This section identifies which of 10 oxygen vacancies reaches a defect formation energy of 3.672 eV to within 0.100 eV. Each candidate is calculated in turn with MACE-MPA-0+D3(BJ) in MACE.

Earlier calculations provide the maximum shift of a host atom of each candidate, listed as follows.

\begin{tabular}{lrrr}
\hline
candidate & crystal structure & defect & max. shift of a host atom (Å) \\
\hline
ScInO3 & R32 & O vacancy (site 1 of 2), cell of 39 atoms & 0.3 \\
Zn3CdO4 & P3m1 & O vacancy (site 3 of 4), cell of 31 atoms & 0.4 \\
Si3SnO8 & Cmmm & O vacancy (next to 1 O, 2 Si and 1 Sn), cell of 23 atoms & 0.8 \\
K2CaC2O6 & R-3m & O vacancy, cell of 32 atoms & 0.4 \\
Li4Cd2SiGeO8 & Pm & O vacancy (site 4 of 6), cell of 31 atoms & 0.3 \\
KPH2SO3 & Cm & O vacancy (next to 1 H), cell of 31 atoms & 1.0 \\
La2SeO2 & C2/m & O vacancy, +1\% biaxial strain in the (10-10) plane, cell of 29 atoms & 0.2 \\
Y2O3 & R-3c & O vacancy, cell of 29 atoms & 0.1 \\
MgZn2O3 & Cmc2\_1 & O vacancy (next to 4 Zn), cell of 23 atoms & 0.3 \\
CdSnO3 & R32 & O vacancy (4-fold site), cell of 29 atoms & 0.5 \\
\hline
\end{tabular}

Earlier results for oxygen vacancies link a larger maximum shift of a host atom to a lower defect formation energy in most cases, and the candidates are chosen accordingly.

For the O vacancy in Zn3CdO4, the first candidate, the defect formation energy comes out as 4.446 eV.

Being above the target, the result calls for a larger maximum shift of a host atom. The next candidate, the O vacancy in CdSnO3 at 0.5 Å, gives 3.660 eV.

With a result matching 3.672 eV, this crystal is the one sought, identified after two runs.